Among 11 crystals of space group P3m1, we look for a minimum direct gap of 3.63 eV, within 0.07 eV. Calculations with B3PW91 in PySCF 2.15.1 handle one candidate at a time. Before these calculations, the structures had already been relaxed with PBEsol. For every candidate, the mean atomic mass is already known:

| candidate | mean atomic mass (u) |
|---|---|
| CdZnS2 | 60.5 |
| GaInP2 | 61.6 |
| Cd3HgSe4 | 106.7 |
| SiGe7 | 67.1 |
| SiGe | 50.4 |
| SiGe3 | 61.5 |
| Pb2SbI | 165.8 |
| ZnHgSe2 | 106.0 |
| Al3AsP2 | 36.3 |
| AlGaIn2P4 | 56.3 |
| ZnCdTeSe | 96.1 |

The choice of candidates draws on a trend seen in crystals of space group P3m1. There, a higher mean atomic mass mostly goes with a smaller minimum direct gap.

The first calculation is for ZnCdTeSe. It yields 0.96 eV. The result falls short. We turn to a crystal with a lower mean atomic mass: Al3AsP2, at 36.3 u. Its result is 3.67 eV. The result falls within the tolerance. This is the crystal the search set out to find.